Sheets that contain sulfur screened by minimum direct gap

Among 12 sheets that contain sulfur, a crystal with a minimum direct gap of 1.793 eV, within 0.050 eV, was sought. Candidates were calculated one after another with LDA in SIESTA 5.4.2. The following table gives the mean nearest-neighbour distance of the candidates, as found in earlier calculations.

```
candidate,form,mean nearest-neighbour distance (Å)
Sn2SeS,2 layers,2.6610
Zr3Se5S,single layer,2.6181
Al2SeS,single layer,2.3748
W2MoSe3S3,2 layers,2.4321
Pt3Se5S,single layer,2.4630
GeSn2Se3S3,2 layers,2.5591
In2SeS,4 layers,2.5802
MoS2,"turned 180°, S over S",2.3891
ZrHfS4,2 layers,2.5156
ScSbTe2S,single layer,2.8202
PtSeS,single layer,2.4142
HfS3,2 layers,2.3333
```

Among sheets that contain sulfur, a larger mean nearest-neighbour distance had mostly gone with a smaller minimum direct gap in earlier results, and the candidates were chosen accordingly.

The search started with PtSeS, for which the result was 1.625 eV. Since the value was below the target, the search moved to a smaller mean nearest-neighbour distance with Al2SeS, at 2.3748 Å, which gave 2.647 eV. The linear estimate from the last two results pointed to a mean nearest-neighbour distance of about 2.4077 Å, and MoS2, whose mean nearest-neighbour distance was 2.3891 Å, came closest of the remaining crystals. It gave 1.864 eV. The search ended without a match. From the results so far and the rule that guided the search, the wanted crystal was expected to have a mean nearest-neighbour distance between 2.3891 Å and 2.4142 Å, but none of the untried candidates fell in that range. The closest result was that of MoS2, at 1.864 eV.